We search for the biaxial strain in the (0001) plane that brings the density of GeC5 (P3m1) to 4.708 g/cm³, allowing 0.020 g/cm³, using GFN1-xTB in tblite. The available runs cover -1.2, 0, +1.2 and +2.4 % and no other settings.

The first run, at 0 %, gives 4.844 g/cm³. So far the result is too high. It is known that stretching a crystal usually lowers its density. This points to +1.2 % as the next setting, which yields 4.752 g/cm³. The value moved toward the target without reaching it. At +2.4 %, further on, the result is 4.662 g/cm³. Between the neighbouring settings +1.2 % and +2.4 %, the result passes 4.708 g/cm³, but neither setting lands within the tolerance. The best available is +1.2 %, which gives 4.752 g/cm³. Interpolating linearly between the two results gives an estimate of about +1.8 %.